Using VASP with PBEsol, the search determines the biaxial strain in the (001) plane at which the mean nearest-neighbour distance of ZrTiO4 (I-4m2) equals 1.9867 Å, within a tolerance of 0.0005 Å. No runs can be made between the listed settings, which are -1, 0, +1 and +2 %.

Starting at 0 %, the workflow obtains 1.9796 Å. The value obtained so far is too low. Because stretching a crystal usually moves its atoms apart, the search moves to +2 %, which gives 1.9864 Å. The value is close enough to the target, and the workflow ends the search at this point.